Among 8 crystals of space group Pnnm, one with a bulk modulus of 208 GPa ± 5 GPa is sought. Each candidate is calculated in turn, using SevenNet-0 in SevenNet.

Earlier calculations give the following values of volume per atom for the candidates.

```
candidate,volume per atom (Å³)
Ca3In2Bi4,33.0
CoCuSn2,18.2
AlGaCu2O4,10.8
CoB4,7.4
Ca3In2P4,24.2
CuPdSn2,20.1
Ca3In2Sb4,31.3
NiCuSn2,18.4
```

Earlier results for crystals of space group Pnnm show that those with a larger volume per atom mostly have a lower bulk modulus. This guides the choice of candidates. The first candidate is NiCuSn2, with a bulk modulus of 89 GPa. The value is too low. CoB4, with a smaller volume per atom of 7.4 Å³, comes next and gives 209 GPa. This meets the target. Result: CoB4, 209 GPa, after two runs.